Consider 13 crystals that contain germanium. Using PBEsol in Quantum ESPRESSO, we calculate the minimum direct gap candidate by candidate until one reaches 3.37 eV within 0.10 eV. The table below lists, for each candidate, the mean nearest-neighbour distance obtained in earlier calculations.

| candidate | mean nearest-neighbour distance (Å) |
|---|---|
| Zr2SiGeO8 (P3m1) | 1.76 |
| Si2GeN4 (Cc) | 1.75 |
| Si3Ge3N8 (Cc) | 1.77 |
| Si2Ge (P3m1) | 2.37 |
| Si7Ge (P-4m2) | 2.36 |
| BaGaGeH (P3m1) | 2.14 |
| Ge2SiN4 (Imma) | 1.90 |
| MgGeO2 (R-3m) | 2.19 |
| Ti4GeSnO12 (C2) | 1.79 |
| Ca3HfGeO7 (I4mm) | 2.03 |
| Si5GeC6 (P3m1) | 1.89 |
| TiGe2SnO6 (P4mm) | 1.97 |
| SiGe (I2_12_12_1) | 2.38 |

Earlier results for crystals that contain germanium show that mean nearest-neighbour distance and minimum direct gap mostly move in opposite directions, so that a larger mean nearest-neighbour distance tends to go with a smaller value of minimum direct gap. We use this to guide the choice among the candidates.

For Si2GeN4, our first candidate, the result is 3.49 eV. We are above the target and therefore move to a larger mean nearest-neighbour distance. For Si3Ge3N8, at 1.77 Å, we find 3.39 eV. This is the crystal we were looking for, and it took two runs to find it.